Pressure needed for a given density in Ba3Ti2SnO9 (P4/mmm)

The aim is to find the pressure at which Ba3Ti2SnO9 (P4/mmm) has a density of 6.428 g/cm³, within 0.030 g/cm³. Method: MACE-MPA-0 in MACE. The search is limited to 0, 4, 8 and 16 GPa, as runs at other settings are not possible.

The search starts at 0 GPa, with a result of 6.275 g/cm³. The current value is too low. It is known that pressure raises the density. This points to 8 GPa, and the run there gives 6.572 g/cm³.

A straight line through the two latest runs points to about 4.1 GPa. The run at 4 GPa, closest to it, gives 6.431 g/cm³. That result is close enough to 6.428 g/cm³. The search stops after three runs.